### Finding a match for a given band gap in crystals that contain selenium

Task: find which of 14 crystals that contain selenium has a band gap of 0.749 eV, within 0.040 eV. The band gap is calculated for one candidate at a time, with revPBE+D3(BJ) in GPAW. The input structures had already been relaxed using PBE+D3(BJ). The search starts from the known mean atomic mass of each crystal, listed here.

| candidate | structure | mean atomic mass (u) |
|---|---|---|
| Sn2SeS3 | P2_1/m | 68.76 |
| SeS2 | C2 | 47.70 |
| BiSb2Se3 | P3m1 | 114.90 |
| Sb4SeS5 | Cm | 72.63 |
| In3Sb3Te5Se4 | Cm | 110.91 |
| BiSbTeSe2 | R3m | 123.26 |
| In2SeS | P3m1 | 85.17 |
| BiSbSe3 | R3m | 113.53 |
| Sb2TeSeS | R3m | 96.43 |
| Sn2SeS3 | P3m1 | 68.76 |
| Bi3Sb3Te6SeS2 | Cm | 126.73 |
| Bi2Sb2Te2SeS3 | Cm | 109.18 |
| SnSeS | C2/m | 76.58 |
| GeSnSe3S | Cm | 76.72 |

In earlier results for crystals that contain selenium, mean atomic mass and band gap mostly move in opposite directions. A higher mean atomic mass points to a smaller band gap. The next candidate is picked on that basis.

Run 1 is GeSnSe3S. The band gap comes out at 0.201 eV. Too low, so we look for a lower mean atomic mass. SeS2 has 47.70 u. It gives 1.405 eV. Too high. We choose SnSeS, with a higher mean atomic mass of 76.58 u. It gives 0.768 eV. This crystal fits the target 0.749 eV. The search ends here, after three runs.